## Setting the band gap of Al2SbAs (P-4m2) by varying the strain along [100] under uniaxial stress

The question is which strain along [100] under uniaxial stress gives Al2SbAs (P-4m2) a band gap of 0.56 eV, with a tolerance of 0.01 eV. rVV10 calculations in VASP 6.6.1 settle it. The calculations start from structures already relaxed with PBEsol. Runs are restricted to -3, -2, -1 and 0 %, and the search is confined to these settings.

The search begins at 0 %, with a result of 0.68 eV.

The search began at the limit of the available settings, and the result there was too high. With only one direction left open, the next run took -2 % and returned 0.56 eV. This is within the tolerance. The search is complete after two runs.